Among 11 crystals of space group P2/m, a crystal with a mean nearest-neighbour distance of 2.6714 Å within 0.0200 Å is sought. The mean nearest-neighbour distance is calculated for one candidate at a time, with PET-OMAD-S in UPET. Known values of mean atomic mass for all candidates are given in the following table.

```
candidate	mean atomic mass (u)
ScInSeO2	54
BaMg2N2	43
Al2CuAg	56
Ag3PtSn4	124
NbVMo2O8	39
ScGaN2	36
ZrHfNb2O8	49
YAl2InN4	39
Y6ScGaN8	48
CuW3	154
GeSn3	107
```

A trend is known from earlier results for crystals of space group P2/m: a higher mean atomic mass mostly goes with a larger mean nearest-neighbour distance. It is applied here to guide the choice. A value of 2.1682 Å is calculated for the first candidate, ScInSeO2. A higher mean atomic mass is sought because the last value is too low. The candidate Ag3PtSn4 (124 u) is taken and gives 2.7497 Å. By linear estimate, the target corresponds to a mean atomic mass of about 115 u. The next candidate is therefore GeSn3, whose mean atomic mass is 107 u. It gives 2.6693 Å. A value of 2.6693 Å is obtained for GeSn3, within the tolerance of the target, and the search is ended.